### Finding a crystal with a given electron affinity among films that contain gallium

We want to find, among 8 films that contain gallium, one with an electron affinity of 3.80 eV, give or take 0.03 eV. Candidates are calculated one after another with r2SCAN in the unnamed plane-wave code.

Earlier calculations give the following band gaps for the candidates.

```
candidate,crystal structure,film,band gap (eV)
GaIn5N6(10-10),P31m,15.6 Å,0.5
Ga2InAsP2(010),Imm2,18.0 Å,0.9
Al4GaSb5(11-20),R3m,4.3 Å,1.6
Ga2PN(11-20),P3m1,5.3 Å,1.3
Al2Ga3InSb6(010),Cm,19.7 Å,0.8
Ga2InB2Sb5(11-20),R3m,8.2 Å,0.4
Ga5Sb3As2(100),Imm2,4.2 Å,1.4
ScGaN2(10-10),R-3m,3.6 Å,1.1
```

Earlier results for films that contain gallium show that those with a larger band gap mostly have a smaller electron affinity, which guides the choice.

A first calculation, for Al4GaSb5(11-20), yields an electron affinity of 3.67 eV. The value falls short of the target, which points to a smaller band gap. The next candidate is Ga5Sb3As2(100), with 1.4 eV, giving 3.80 eV. This is the crystal in question, found after two runs.